For Mg6Sb3As (R-3m), the task is to tune the pressure until the lattice parameter a is 8.841 Å to within 0.010 Å. The calculations were done with r2SCAN in VASP 6.6.1. Runs are limited to 0, 1, 2, 3 and 4 GPa, and no other settings are available.

I started at 0 GPa and got 9.061 Å. The value so far is too high. Since pressure usually shortens the lattice parameters, the next setting to try is 1 GPa, which gave 8.994 Å. A straight line through the last two runs hits the target at about 3.3 GPa. The nearest setting available is 3 GPa, which gives 8.874 Å. Drawing a straight line through the last two results puts the target at roughly 3.6 GPa. The closest available setting, 4 GPa, gives 8.820 Å. So the search ends without a match. The results for 3 GPa and 4 GPa bracket 8.841 Å, but both are outside the tolerance. The nearest is 4 GPa at 8.820 Å, and a linear interpolation suggests the target would be reached at about 3.6 GPa.

All of the runs mentioned so far are collected here, oldest first:

```
pressure (GPa)  a (Å)
0               9.061
1               8.994
3               8.874
4               8.820
```